The task is to find, among 14 films with (110) faces that contain phosphorus, one whose surface energy is 0.731 J/m², within 0.070 J/m². Candidates are calculated one after another with PET-OMat-S in UPET 0.3.1. The table below lists the mean nearest-neighbour distance for each candidate, taken from earlier calculations.

```
candidate	crystal structure	film	mean nearest-neighbour distance (Å)
AlP(110)	zinc blende	13.5 Å	2.361
NbP(110)	I4_1md	12.9 Å	2.507
K3GaP2(110)	C2/c	21.8 Å	2.723
GaP(110)	zinc blende	7.7 Å	2.358
VNiP(110)	half-Heusler	5.7 Å	2.306
LaB5P(110)	P4mm	5.9 Å	1.853
In3AsP2(110)	P4mm	11.3 Å	2.582
Au2PbP2(110)	Cmcm	6.4 Å	2.418
IrGeP(110)	Pmn2_1	10.1 Å	2.340
CdGeP2(110)	I-42d	8.1 Å	2.381
Al2AsP(110)	Pmn2_1	10.2 Å	2.369
BP(110)	zinc blende	11.2 Å	1.941
WP(110)	I4_1md	5.7 Å	2.404
LaIrP(110)	I4_1md	7.3 Å	2.546
```

The choice is guided by earlier results for films with (110) faces that contain phosphorus, where a larger mean nearest-neighbour distance mostly went along with a lower surface energy.

1. The calculation for AlP(110), our first candidate, gives a surface energy of 0.892 J/m².
2. The value is above the target. A larger mean nearest-neighbour distance is therefore sought, and Au2PbP2(110) (2.418 Å) is calculated next, giving 0.285 J/m².
3. A linear estimate based on the last two results gives a mean nearest-neighbour distance of about 2.376 Å. The closest remaining candidate, CdGeP2(110) with 2.381 Å, gives 0.588 J/m².
4. The result is below the target, which points to a crystal with a smaller mean nearest-neighbour distance. For Al2AsP(110), with a mean nearest-neighbour distance of 2.369 Å, the value obtained is 0.690 J/m².

This is the crystal we were looking for, so the search ends here.